Among 11 films that contain selenium, the aim is one with an ionisation energy of 4.76 eV, within 0.08 eV. Candidates are calculated one after another with HSE06 in VASP 6.6.1. The crystal structures had been relaxed with LDA before these calculations.

The band gap for each candidate, from earlier calculations:

| candidate | crystal structure | film | band gap (eV) |
|---|---|---|---|
| ZnSe(110) | zinc blende | 5.9 Å | 2.808 |
| Zn5Se2S3(11-20) | R3m | 7.6 Å | 3.582 |
| SiSe2O6(010) | P2_1/c | 6.5 Å | 3.799 |
| Ge2SnTe2Se(11-20) | P3m1 | 6.2 Å | 0.605 |
| Bi3SbTe5Se(010) | Cm | 8.6 Å | 0.780 |
| Mg4Se3S(11-20) | R3m | 10.3 Å | 3.879 |
| Cd3Te2Se(11-20) | P3m1 | 8.9 Å | 2.274 |
| InTlSe2(101) | I4/mcm | 5.1 Å | 2.448 |
| BeSe(110) | zinc blende | 3.6 Å | 4.396 |
| Pb5SeS4(100) | I4/mmm | 8.3 Å | 1.640 |
| Bi2Se3(100) | Pnma | 17.5 Å | 1.456 |

The choice of candidates rests on earlier results for films that contain selenium: those with a larger band gap mostly have a higher ionisation energy.

1. For Cd3Te2Se(11-20), the first candidate, the result is 5.85 eV.
2. Above the target. Bi3SbTe5Se(010) has a smaller band gap, 0.780 eV, and gives 4.94 eV.
3. Since the value is too high, the next choice is Ge2SnTe2Se(11-20), whose band gap is smaller at 0.605 eV. The result is 4.75 eV.

This is the crystal in question. The search is finished after three runs.